For GaSe (P6_3/mmc), we are looking for the biaxial strain in the (0001) plane that gives a mean nearest-neighbour distance of 2.4461 Å within 0.0007 Å. Each run is a PBE+D3(BJ) calculation in VASP. Runs are only possible at -2.25, -1.5, -0.75 and 0 %.

At 0 %, the starting point, the result is 2.4597 Å. So far the result is too high. Since stretching a crystal usually moves its atoms apart, we moved to −0.75 % next, and that gave 2.4550 Å.

The linear estimate from the two most recent runs is about −2.17 %, so we went to the nearest available setting, −2.25 %. That gives 2.4458 Å. That is within the tolerance, so the search ends here after three runs.